This part concerns TeO2 (P4_12_12). Using PBEsol calculations in VASP, I search for the strain along [110] under uniaxial stress at which its density is 6.123 g/cm³, give or take 0.010 g/cm³. I can only run calculations at the following settings: -3.6, -2.4, -1.2 and 0 %.

I started at -2.4 %, which gives 6.274 g/cm³. The value so far was too high. Since stretching a crystal usually lowers its density, I moved to 0 %, on the side this points to, and obtained 6.125 g/cm³. Since this is within the tolerance, no further runs were needed.